TiB2 (P6/mmm): finding the share of Ti replaced by Zr that gives the wanted volume per atom

The question is at what share of Ti replaced by Zr the volume per atom of TiB2 (P6/mmm) reaches 9.6 Å³, to within 0.1 Å³. It is answered by calculations with PBE in ABINIT. The set-up allows 0, 33.3, 66.7 and 100 % only, so any answer has to come from one of these.

We begin at 66.7 %, which gives 9.8 Å³. That is too high, and one run does not show which way to go, so a second run is made at 0 %. It gives 8.6 Å³. The target lies between the results at 0 % and 66.7 %, so the next run is at 33.3 %, between the two. It gives 9.2 Å³. Closing this one unmatched. 66.7 % is the closest result (9.8 Å³), but like its neighbour it sits outside the tolerance. Since 9.6 Å³ lies between the results for 33.3 % and 66.7 %, a straight-line estimate puts it at about 56 %.